Target: a density of states near the Fermi level of 0.372 states/eV per atom (within 0.010 states/eV per atom) among 11 crystals of space group R-3m that contain silicon. Candidates are calculated one at a time with SCAN using VASP 6.6.1. The geometries were relaxed with PBEsol prior to these calculations.

Known values of mean atomic mass for all candidates:

\begin{tabular}{lr}
\hline
candidate & mean atomic mass (u) \\
\hline
LaNi2Si & 71 \\
LaPd2Si & 95 \\
LaPt2Si & 139 \\
MgSiP2 & 29 \\
FeCoSi4 & 38 \\
NiIrSi4 & 61 \\
CaSi2 & 32 \\
NiRuSi4 & 45 \\
LaCo2Si & 71 \\
IrRuSi4 & 68 \\
MgSiAs2 & 51 \\
\hline
\end{tabular}

Earlier results for crystals of space group R-3m that contain silicon show that those with a higher mean atomic mass mostly have a higher density of states near the Fermi level. This trend guides the choice of candidates, and it applies only to crystals of space group R-3m that contain silicon. The search begins with NiIrSi4, whose density of states near the Fermi level comes out at 0.200 states/eV per atom. This is too low, so a crystal with a higher mean atomic mass is next: LaPd2Si, with 95 u. It gives 0.469 states/eV per atom. The result exceeds the target. Next is LaCo2Si, whose mean atomic mass is lower at 71 u, and it gives 0.742 states/eV per atom. The result for LaCo2Si moved away from the target, against the rule of thumb, so the mean atomic mass is not all that counts. The search continues. The next candidate, IrRuSi4, has a lower mean atomic mass of 68 u and gives 0.376 states/eV per atom. The search stops here, since this crystal meets the target. Total: four runs.